The question considered here is which of 11 crystals of two elements has a minimum direct gap of 3.0 eV, within 0.2 eV. The minimum direct gap is calculated for one candidate at a time with RPBE in Quantum ESPRESSO. Before these calculations, the structures were relaxed with a different method, PBE.

Each candidate is listed below with its mean atomic mass, a quantity already known:

| candidate | structure | mean atomic mass (u) |
|---|---|---|
| SrTe | rock salt | 108 |
| GeO2 | P6_222 | 35 |
| SiO2 | P6_222 | 20 |
| CO2 | P6_222 | 15 |
| GeO2 | I-4m2 | 35 |
| WO3 | P-42_1m | 58 |
| SiO2 | P3_121 | 20 |
| SnO2 | P6_222 | 50 |
| ZrO2 | fluorite | 41 |
| ZrO2 | I4_1/amd | 41 |
| Si3N4 | I-43d | 20 |

Earlier results for crystals of two elements show that those with a higher mean atomic mass mostly have a smaller minimum direct gap. This guides the choice of candidates. The first calculation concerns SiO2 (P3_121), and the result is 6.2 eV. The value lies above the target. The search therefore turns to WO3, whose mean atomic mass of 58 u is higher, and obtains 1.3 eV. A lower mean atomic mass is called for, as the last value was too low. For GeO2 (P6_222), with a mean atomic mass of 35 u, the calculation gives 3.0 eV. Its value lies within the tolerance, and this crystal is accordingly the one that was sought. The search required three runs.